### Search over biaxial strain in the (001) plane for a target minimum direct gap in KLaTiO4 (P4/nmm)

This section determines the biaxial strain in the (001) plane that gives KLaTiO4 (P4/nmm) a minimum direct gap of 2.537 eV, within 0.005 eV, from PBEsol calculations in VASP 6.6.1. The available settings are limited to -2, -1, 0, +1 and +2 %.

The first run, at 0 %, gives 2.526 eV. The result lies below the target, so we probe +1 % to see which way the value moves. This run gives 2.505 eV. Reversing direction, we calculate at -1 % and find 2.550 eV. The target of 2.537 eV falls between the results of the adjacent settings -1 % and 0 %. Both miss the tolerance, so the search finds no suitable setting. The best of the two is 0 %, which gives 2.526 eV, and a straight line between the results meets the target at about -0.5 %.